Question: which of 13 crystals of four elements reaches a mean nearest-neighbour distance of 2.3342 Å, within 0.0300 Å? I compute candidates one by one using PET-MAD-S 1.6 in UPET. The table shows the mean atomic mass, which is known for all candidates.

```
candidate           mean atomic mass (u)
Ti4AlInN2 (P-6m2)                     45
Al4GaInN6 (Pm)                        31
Zr3VRu3Si2 (P-62m)                    76
Al2Ga3SbAs4 (R3m)                     68
YBi2ClO4 (P4/mmm)                     76
ZrHf2TaSi4 (Pmm2)                     93
Ti6V3WSi6 (P312)                      50
Sr2ZnMoO6 (Fm-3m)                     43
GaInTeSe (P3m1)                       98
Sr2TiSnO6 (Fm-3m)                     44
Li2WGeO6 (P4/m)                       37
Ga3InCd2S8 (C2)                       58
CuGeAsSe (R3m)                        73
```

For crystals of four elements, earlier results show mean atomic mass and mean nearest-neighbour distance mostly rising together: a higher mean atomic mass usually means a larger mean nearest-neighbour distance. I pick candidates accordingly. The first candidate is YBi2ClO4, and its mean nearest-neighbour distance comes out as 2.3906 Å. Too high. I pick Al2Ga3SbAs4, with a lower mean atomic mass of 68 u, and get 2.4750 Å. The run for Al2Ga3SbAs4 goes against the tendency. Other factors besides the mean atomic mass matter. With the result above the target, we continue with Ga3InCd2S8, whose mean atomic mass is lower at 58 u. It gives 2.3185 Å. That puts it within the tolerance of the target, so this is the crystal sought, found after three runs.